Suppose a density of 5.69 g/cm³ is required, within 0.20 g/cm³. Which of 12 crystals of space group P4mm that contain oxygen provides it? We calculate candidates one at a time, using UPET with PET-OMAD-S.

The candidates, with their known mean atomic mass, are:

| candidate | mean atomic mass (u) |
|---|---|
| WSO6 | 39.0 |
| CoSbO3 | 45.7 |
| K3Nb2BiO9 | 43.7 |
| HfPbO3 | 86.7 |
| CrWO6 | 41.5 |
| AgBiO2 | 87.2 |
| Ba2HfTiO6 | 59.7 |
| CaTi2PbO6 | 43.9 |
| SrHfO3 | 62.8 |
| NaNbO3 | 32.8 |
| MoTeO6 | 39.9 |
| LiNbO3 | 29.6 |

For crystals of space group P4mm that contain oxygen, a higher mean atomic mass mostly goes with a higher density, as earlier results show. We use this to choose. The first candidate is Ba2HfTiO6, whose density comes out as 7.31 g/cm³. To bring the value down, CaTi2PbO6 is calculated (mean atomic mass 43.9 u, lower): 6.04 g/cm³. From a linear estimate, the target corresponds to a mean atomic mass near 39.5 u. The closest remaining crystal is MoTeO6, at 39.9 u, and its result is 4.64 g/cm³. By a straight line through the two latest results, the target lies near a mean atomic mass of 42.9 u. Trying K3Nb2BiO9 (43.7 u) gives 5.43 g/cm³. In this exercise the search finds no crystal. The results so far, read with the guiding rule, narrow the mean atomic mass of the wanted crystal to the range from 43.7 u to 43.9 u. No untried candidate has a value in that range. The best result, 5.43 g/cm³, belongs to K3Nb2BiO9.